Which of 16 arsenic-doped crystals has a maximum gap near the Fermi level of 1.1 eV, to within 0.1 eV? To answer this, candidates are calculated one after another with r2SCAN in the unnamed code.

Values of the distance to the site's neighbours from earlier calculations are listed below for all candidates.

\begin{tabular}{lrrr}
\hline
candidate & crystal structure & defect & mean distance to neighbours (Å) \\
\hline
Mg2Cd3Se5 & I-4m2 & As-doped, cell of 50 atoms & 2.5929 \\
TiSiC2 & R3m & As-doped, cell of 48 atoms & 2.3967 \\
Ga2TeSe2 & I4\_1md & As-doped, cell of 30 atoms & 2.4465 \\
CdCu2GeS4 & Pmn2\_1 & As-doped, cell of 32 atoms & 2.4027 \\
MgZnSe2 & P3m1 & As-doped, cell of 36 atoms & 2.4920 \\
BeCd3S4 & P-43m & As-doped, cell of 32 atoms & 2.2499 \\
BeTe & wurtzite & As-doped, cell of 36 atoms & 2.2340 \\
Mg2ZnSe2S & Cmc2\_1 & As-doped, cell of 48 atoms & 2.5804 \\
MgCdSeS & Pmm2 & As-doped, cell of 32 atoms & 2.6264 \\
LaGaS2O & Pbcm & As-doped, cell of 40 atoms & 2.3295 \\
CsAgC2 & P4\_2/mmc & As-doped, cell of 32 atoms & 1.7341 \\
Pb3TeS2 & P-3m1 & As-doped, cell of 24 atoms & 3.0294 \\
ScIn3S6 & R3 & As-doped, cell of 30 atoms & 2.7586 \\
ZnAlNO & Pca2\_1 & As-doped, cell of 32 atoms & 2.2906 \\
Ga6Se5S & – & As-doped, sheet, cell of 36 atoms & 2.3957 \\
HfNb3O6 & R-3 & As-doped, cell of 40 atoms & 2.5040 \\
\hline
\end{tabular}

Earlier results for arsenic-doped crystals show that those with a larger distance to the site's neighbours mostly have a smaller maximum gap near the Fermi level. This guides the choice of candidates.

Starting with As-doped Pb3TeS2, one obtains a maximum gap near the Fermi level of 0.5 eV. The value is below the target. A smaller distance to the site's neighbours is therefore sought, and As-doped ScIn3S6 (2.7586 Å) is calculated next, giving 0.5 eV. As the result falls short of the target, the next candidate should have a smaller distance to the site's neighbours. As-doped MgZnSe2, at 2.4920 Å, is chosen and yields 1.9 eV. According to a linear estimate based on the last two results, the target corresponds to a distance to the site's neighbours of about 2.6443 Å. As-doped MgCdSeS, at 2.6264 Å, is the closest candidate remaining and gives 1.1 eV. Accordingly, this is the crystal sought, and the search is concluded.